Among 12 films with (100) faces that contain oxygen, we seek one whose ionisation energy equals 5.71 eV within 0.10 eV. The ionisation energy is computed with PBEsol in VASP, for a single candidate per run.

The following table gives, for each candidate, the band gap as found in earlier calculations.

| candidate | crystal structure | film | band gap (eV) |
|---|---|---|---|
| TiSiO4(100) | Cmmm | 9.4 Å | 0.700 |
| InCu3O2(100) | P2 | 4.5 Å | 0.156 |
| HfSiO4(100) | P4/nbm | 10.1 Å | 3.933 |
| HfMoO5(100) | Pmn2_1 | 5.7 Å | 2.312 |
| Y2Si3N4O3(100) | P-42_1m | 3.8 Å | 2.590 |
| ZrHfO4(100) | P2_1 | 15.1 Å | 3.465 |
| Sr4Sb2O(100) | I4/mmm | 4.9 Å | 0.828 |
| Mg5Zn2O7(100) | C2/m | 9.4 Å | 2.017 |
| HfO2(100) | rutile | 7.2 Å | 3.776 |
| Al3GaO6(100) | – | 12 Å, Ga at the surface | 3.711 |
| TiGeO4(100) | Pmn2_1 | 7.3 Å | 1.637 |
| LaCuSO(100) | P4/nmm | 7.9 Å | 1.594 |

The choice is guided by earlier results for films with (100) faces that contain oxygen. In those, crystals with a larger band gap mostly show a higher ionisation energy.

We start with LaCuSO(100) and obtain an ionisation energy of 3.98 eV.

The result is below the target. We therefore choose a candidate with a larger band gap, namely ZrHfO4(100) (3.465 eV), and obtain 7.10 eV.

A straight line through the two latest points gives a band gap of about 2.631 eV. The nearest candidate left is Y2Si3N4O3(100) (2.590 eV), which gives 5.04 eV.

The search ran for three runs and did not find the wanted crystal. Both the rule that steered it and the results so far call for a band gap between 2.590 eV and 3.465 eV. The list of untried candidates contains no crystal with a band gap in that range. The closest result was that of Y2Si3N4O3(100), 5.04 eV.